This search targets a volume per atom of 39.961 Å³, within 0.040 Å³, for Pb2SbBr (P3m1), varying the biaxial strain in the (0001) plane. All runs use PET-OMat-S in UPET 0.3.1. Calculations are available only at the following settings: -0.75, 0, +0.75 and +1.5 %.

The search starts at 0 %, with a result of 39.651 Å³.

It is known that stretching a crystal usually gives it more volume. As the value was too low, the search moved to +0.75 %, and the result was 39.954 Å³.

This is within the tolerance, and the search was stopped after two runs.